### Finding the right strain along [001] under uniaxial stress for a chosen transverse strain in SrSnO3 (cubic perovskite)

At which strain along [001] under uniaxial stress does the transverse strain of SrSnO3 (cubic perovskite) reach 0.20 %, to within 0.04 %? Calculations with rev-vdW-DF2 in CP2K 2026.2 can answer that. Runs are possible at -2, -1, +1 and +2 %, and at no other settings.

The search opens at −2 %, with a result of 0.42 %. The result so far is too high, and physics points the way: a crystal that is stretched in one direction usually shrinks across it. Moving accordingly to −1 % gives 0.21 %. That meets the target within the tolerance, so no further runs are needed.